We calculate the effective electron mass of 8 crystals that contain niobium one by one with r2SCAN in the unnamed code until one lands within 0.05 mₑ of 3.23 mₑ. The following table gives the band gap of the candidates, taken from earlier calculations.

```
candidate  structure  band gap (eV)
K2TaNbO6         R3m           2.63
ScNbO4        I4_1/a           3.84
Na2TaNbO6         R3           3.29
TaNbAg2O6         R3           2.31
TaNbH2O6          R3           2.81
LiNbS3           R3c           1.08
YScNb2O8         I-4           3.97
K2TaNbO6          Cm           2.61
```

Earlier results show a trend within crystals that contain niobium. A larger band gap mostly comes with a larger effective electron mass, which points to the next candidate.

The first candidate is TaNbH2O6, with an effective electron mass of 0.69 mₑ. The result falls short of the target. We move to a larger band gap and take YScNb2O8 (3.97 eV), which yields 3.25 mₑ. This crystal satisfies the target of 3.23 mₑ within the tolerance, and the search closes after two runs.